Calculations with PBE in Quantum ESPRESSO 7.5 serve to determine the biaxial strain in the (0001) plane at which Zr6FeTe2 (P-62m) reaches a density of 7.47 g/cm³, within 0.03 g/cm³. Calculations can be carried out only at the following settings: -3, -1.5, 0, +1.5 and +3 %.

A first run at +1.5 % yields 7.31 g/cm³. It is known that stretching a crystal usually lowers its density. With the current value too low, the search moves to -1.5 %, and the run returns 7.57 g/cm³. Drawing a straight line through the last two results points to about -0.3 %. At 0 %, the nearest setting available, the result is 7.45 g/cm³. That result lies within the tolerance, so the search stops here after three runs.

In order of execution, the runs discussed so far are summarized below.

| strain (%) | density (g/cm³) |
|---|---|
| 1.5 | 7.31 |
| -1.5 | 7.57 |
| 0 | 7.45 |